## Exercise: the strain along [110] under uniaxial stress that gives BeTe (zinc blende) a chosen uniaxial stress

Problem: for BeTe (zinc blende), which strain along [110] under uniaxial stress brings the uniaxial stress to -3.01 GPa within 0.30 GPa? Each trial is an LDA calculation in GPAW 26.7.0. Only the settings -2.4, -1.2, +1.2 and +2.4 % can be used for runs.

Run 1, at +2.4 %, gives 2.46 GPa.

With the value too high and given that more stretching needs more tensile stress, the search moves to -1.2 %. Result: -1.37 GPa.

A straight line through the last two runs reaches the target at about -2.7 %. The nearest available setting is -2.4 %, which gives -2.84 GPa.

This lies within the tolerance, so the search ends after three runs.